This section searches 15 crystals that contain magnesium for a band gap of 3.33 eV, within 0.20 eV. Calculations are done individually with SIESTA 5.4.2, using PBE. Values of mean nearest-neighbour distance for each candidate, from earlier calculations, are listed below.

| candidate | mean nearest-neighbour distance (Å) |
|---|---|
| Mg2SiO4 (I4/mmm) | 1.83 |
| MgTi2ZnO6 (Cm) | 1.87 |
| SrMg2 (Cmcm) | 3.26 |
| CsMgF3 (cubic perovskite) | 2.31 |
| NaMgSb (P4/nmm) | 3.02 |
| Mg4AgBi2Sb3 (Pm) | 2.94 |
| Mg6TeSeS4 (P3m1) | 2.52 |
| Li2MgPbP2O8 (P-3) | 1.76 |
| Mg2Zn2SiSnO8 (Imm2) | 1.90 |
| LaMg2 (cubic Laves) | 3.28 |
| MgSnN2 (P3m1) | 2.08 |
| MgCu2 (cubic Laves) | 2.63 |
| MgZn5Sn2Te8 (P3m1) | 2.77 |
| SrMgCuAs2 (P3m1) | 2.70 |
| MgCd3SeS3 (Pm) | 2.55 |

For crystals that contain magnesium, earlier results indicate that a larger mean nearest-neighbour distance mostly goes with a smaller band gap. The next candidate is chosen on this basis. The search starts with Li2MgPbP2O8, which gives 4.72 eV. Since the value is above the target, MgSnN2 is chosen next for its larger mean nearest-neighbour distance of 2.08 Å. It yields 0.00 eV. Below target. Next is Mg2SiO4, with a smaller mean nearest-neighbour distance (1.83 Å). Result: 3.45 eV. The crystal therefore matches the target, and no further candidates are needed.